The strain along [001] under uniaxial stress required for a given volume per atom of SnPb2S3 (I4/mmm)

The aim is to establish the strain along [001] under uniaxial stress for which the volume per atom of SnPb2S3 (I4/mmm) lies within 0.03 Å³ of 25.41 Å³. To this end, runs at several settings were made with SCAN in VASP. Only the settings -1.5, -0.75, 0, +0.75 and +1.5 % are accessible to calculation.

Starting at 0 %, one obtains 25.70 Å³. The value obtained so far is too high. Since stretching a crystal usually gives it more volume, the next run is made at -0.75 %, which gives 25.54 Å³.

Drawing a straight line through the two most recent results, one expects the target at roughly -1.36 %. At -1.5 %, the nearest setting to this, the value is 25.39 Å³. This value lies within the tolerance, so no further runs are needed.